Our target is a density of 8.37 g/cm³ for Ti2RuMo2 (I4/mmm), with a tolerance of 0.01 g/cm³. The setting we vary is the strain along [100] under uniaxial stress, and each run uses r2SCAN in VASP. In this workflow the setting can take the values -2.4, -1.2, 0, +1.2 and +2.4 % and nothing in between.

The search begins with a run at 0 %, which gives 8.48 g/cm³. The next run uses +1.2 %. It was chosen because the value so far is too high and because stretching a crystal usually lowers its density. The result is 8.43 g/cm³.

Drawing a straight line through the last two results, we expect the target near +2.6 %. We run the closest available setting, +2.4 %, and get 8.37 g/cm³. Since this is close enough to 8.37 g/cm³, within the tolerance, no further runs are needed. The search took three runs in total.